For BaO (rock salt), the question is which share of O replaced by Se gives a Young's modulus of 57.60 GPa, within 2.00 GPa. Calculations with PBEsol, run in VASP 6.6.1, are used to answer it. For this question, results exist at 0, 25, 75 and 100 % only.

We begin at 25 %, where the calculation gives 81.55 GPa.
That lies too high. To learn which way the value moves, a second run is made at 75 %. It gives 62.80 GPa.
A linear estimate from the last two results puts the target near 89 %. We run the closest available setting, 100 %, and obtain 57.54 GPa.
Since this lies within the tolerance, the search is finished.

The following table gathers the runs from the text above, kept in the order in which they were done.

```json
[
  {"share replaced (%)": 25, "Young's modulus (GPa)": 81.55},
  {"share replaced (%)": 75, "Young's modulus (GPa)": 62.80},
  {"share replaced (%)": 100, "Young's modulus (GPa)": 57.54}
]
```